Picking one of the crystals that contain indium by its Young's modulus

The goal is a Young's modulus of 81 GPa, within 2 GPa. The candidates are 9 crystals that contain indium. We compute them one by one using PBEsol in GPAW.

The table below lists the mean nearest-neighbour distance for each candidate. These values come from earlier calculations.

| candidate | structure | mean nearest-neighbour distance (Å) |
|---|---|---|
| Al2InAsP2 | P3m1 | 2.42 |
| Al2InSbAs2 | Imm2 | 2.52 |
| GaIn4Sb5 | Imm2 | 2.75 |
| LiInTl2Cl6 | P4/mmm | 2.62 |
| AlIn2Sb3 | P3m1 | 2.73 |
| LiInSe2 | P-4m2 | 2.54 |
| Al2InAsP2 | Imm2 | 2.42 |
| AlInAsP | P3m1 | 2.47 |
| LuInCuAu | F-43m | 2.88 |

Here is a rule of thumb for crystals that contain indium. When the mean nearest-neighbour distance is larger, the Young's modulus is mostly lower. Earlier results support this, and we use it to choose.

The search begins with LiInSe2. Its Young's modulus is 36 GPa. Below target. We go to Al2InAsP2 (P3m1), with its smaller mean nearest-neighbour distance of 2.42 Å, and get 99 GPa. Fit a line through the two latest results. It suggests a mean nearest-neighbour distance of roughly 2.45 Å. Among the rest, AlInAsP is closest with 2.47 Å. That gives 87 GPa. Use the last two results for a linear estimate. It gives a mean nearest-neighbour distance near 2.50 Å. The best match left is Al2InSbAs2, at 2.52 Å, which gives 80 GPa. That is close enough to the target. This crystal is the one, and it took four runs to find.